At which thickness of a hydrogen-capped film with (11-20) faces does the minimum direct gap of SiGe (P-3m1) reach 2.25 eV, within 0.06 eV? Calculations with PBE in GPAW answer this. The available settings are limited to 5.9, 7.9, 9.9 and 11.9 Å.

The first run is at 11.9 Å and gives 1.03 eV. The first run used an end setting. Its result is too low. So the remaining candidates all lie on one side. The run at 9.9 Å comes next. It yields 1.30 eV.

The step helped but did not reach the target. A further step to 7.9 Å gives 1.67 eV. That moved toward the target but stopped short. A run further on, at 5.9 Å, gives 2.21 eV. The result is close enough to the target. No further runs are needed.